This section looks for the biaxial strain in the (001) plane that gives Pt3IrSi4 (Pm) an in-plane stress of −10.38 GPa, allowing a tolerance of 0.90 GPa. The calculations were carried out with PBE in VASP. It should be said that runs could only be carried out at -3, -1.5, +1.5 and +3 %, and no intermediate settings were considered.

Starting at +3 % gives a value of 7.94 GPa.

It is known that more stretching needs more tensile stress. As the result up to this point was too high, this pointed towards −1.5 %, which gave −4.91 GPa.

The last two runs, joined by a straight line, point to about −3.4 %. At −3 %, the closest setting to that, the value is −10.32 GPa.

This is within the tolerance: −3 % gives −10.32 GPa, so three runs were enough to reach −10.38 GPa.

A summary of each run, in the sequence in which they were made, is given in the table below.

```
strain (%)  in-plane stress (GPa)
3                            7.94
−1.5                        −4.91
−3                         −10.32
```